# Finding the biaxial strain in the (001) plane that gives Ba3ZrTi2O9 (Amm2) a target volume per atom

The aim here is to find the biaxial strain in the (001) plane at which Ba3ZrTi2O9 (Amm2) has a volume per atom of 13.18 Å³, within 0.03 Å³, using r2SCAN+D3(BJ)-ATM calculations in the unnamed plane-wave code. The workflow supports runs at the following settings only: -1, 0, +1 and +2 %.

A first calculation at 0 % returns 13.37 Å³. Because stretching a crystal usually gives it more volume and the current value is too high, the workflow selects -1 % as the next setting. It returns 13.20 Å³. With this value inside the tolerance, the workflow finishes.